The biaxial strain in the (001) plane at which MnCoAs4 (P2/m) reaches the wanted density

For MnCoAs4 (P2/m), we want a density of 7.630 g/cm³ (within 0.020 g/cm³) and ask which biaxial strain in the (001) plane gives it. Calculations with PBEsol in VASP were used to find out. The runs were limited to -2, -1, 0, +1 and +2 %, so no other settings were available to us.

At +1 %, the result is 7.510 g/cm³.

Since stretching a crystal usually lowers its density and our value was too low, it made sense to try -1 % next. That run gave 7.758 g/cm³.

Drawing a straight line through the last two results puts the target near 0.0 %, so we ran the closest available setting, 0 %, and got 7.632 g/cm³.

We stopped here, since this result is within the tolerance. In total the search took three runs.